The runs below search for the biaxial strain in the (001) plane that gives Si7Sn (P-43m) a strain normal to the plane of 0.4 %, allowing 0.1 % either way. They were done with AM05 in VASP 6.6.1. Within this data set, results can only be looked up at -1, -0.5, +0.5 and +1 %.

A first run is made at +0.5 %. It gives −0.4 %.

The current value is too low, and a crystal that is stretched in a plane usually gets thinner across it. The search therefore moves to −0.5 %, which gives 0.4 %. Since this falls within the tolerance, the search is complete.